It is to be determined at which strain along [11-20] under uniaxial stress the volume per atom of Sc2AsTe (R-3m) is 22.34 Å³, with a tolerance of 0.01 Å³. PBEsol calculations in VASP are used for this. Only the settings 0, +1, +2 and +3 % are available for the runs.

A first run was made at 0 %, giving 22.15 Å³. The value obtained so far is too low. Since stretching a crystal usually gives it more volume, the next run is made with +1 %, which gives 22.25 Å³.

A straight line through the last two runs reaches the target at about +1.9 %. The nearest available setting, +2 %, was run next and gave 22.34 Å³. The value is accepted, since it falls within the tolerance of the target. The search ends after three runs.